## Search over biaxial strain in the (001) plane for a chosen mean nearest-neighbour distance of SiGe3O8 (P2)

For SiGe3O8 (P2), the biaxial strain in the (001) plane is varied until the mean nearest-neighbour distance reaches 1.8170 Å within 0.0006 Å. Each run is an r2SCAN calculation in VASP. Results are available for -1, -0.5, 0, +0.5 and +1 %, and nowhere in between.

First, at 0 %: 1.8209 Å.
So far the result is too high, and stretching a crystal usually moves its atoms apart. This points to −1 % as the next setting. It gives 1.8135 Å.
A straight line through the last two runs reaches the target at about −0.53 %. The nearest available setting is −0.5 %, which gives 1.8173 Å.
That result is close enough to 1.8170 Å, and the search stops after three runs.